## Screening crystals of space group Cm for a target band gap

One of 14 crystals of space group Cm is wanted whose band gap is 1.1 eV within 0.2 eV. The band gap comes from G0W0@PBE runs in VASP 6.6.1, one crystal per run. Before the property calculations, each structure was relaxed with r2SCAN. For all candidates, the mean atomic mass is known in advance:

<table>
<tr><th>candidate</th><th>mean atomic mass (u)</th></tr>
<tr><td>AlIn3SbAsP2</td><td>78.8</td></tr>
<tr><td>Al5GaSb2P4</td><td>47.7</td></tr>
<tr><td>Ge2TeS</td><td>76.2</td></tr>
<tr><td>Si6GeSn</td><td>45.0</td></tr>
<tr><td>Mg5PbSe3S3</td><td>55.2</td></tr>
<tr><td>Si3Ge5</td><td>55.9</td></tr>
<tr><td>KPTeH2O3</td><td>31.0</td></tr>
<tr><td>Mg2ZnCdSeS3</td><td>50.2</td></tr>
<tr><td>YScGa4N6</td><td>41.4</td></tr>
<tr><td>AlIn3P4</td><td>61.9</td></tr>
<tr><td>AlInAsP</td><td>61.9</td></tr>
<tr><td>Mg2SiSnO6</td><td>29.1</td></tr>
<tr><td>Ga3As2P</td><td>65.0</td></tr>
<tr><td>KPH2SO3</td><td>19.0</td></tr>
</table>

Among crystals of space group Cm, a higher mean atomic mass has mostly gone with a smaller band gap in earlier results, and the search uses this. KPTeH2O3 comes first and gives 5.4 eV. The result is above the target. We move to a higher mean atomic mass and take Ga3As2P (65.0 u), which gives 1.6 eV. A straight line through the last two results puts the target at a mean atomic mass of about 69.5 u. Nearest among the rest is Ge2TeS (76.2 u), which gives 0.4 eV. After three runs, the search ends without a match. The results so far and the search rule place the wanted mean atomic mass between 65.0 u and 76.2 u, but none of the untried candidates falls in that range. The closest result was that of Ga3As2P, at 1.6 eV.